To find which of 10 crystals of space group R3m has a minimum direct gap within 0.1 eV of 0.4 eV, I calculated the candidates in turn with PBE, using FLEUR MaX-R8.1. The atomic positions and cells were taken from a prior PBEsol relaxation.

These are the candidates, each with its known mean atomic mass:

```
candidate  mean atomic mass (u)
Y2Sc2InN5                    45
ZnCdTeSe                     96
YAlN2                        36
Zn2TeS                       73
RbLaAsCl                     84
AlInO3                       38
SiC                          20
Y2Sc2GaN5                    41
Y2Sc2AlN5                    36
Mg2SeS                       40
```

From what we already know about crystals of space group R3m, a smaller minimum direct gap usually comes with a higher mean atomic mass. That guided the next pick.

The first crystal I calculated was Y2Sc2InN5, which gave 1.2 eV.

The result exceeded the target, and a candidate with a higher mean atomic mass was chosen, Zn2TeS at 73 u. This gave 0.4 eV.

That makes this the crystal I was after, matching 0.4 eV closely enough.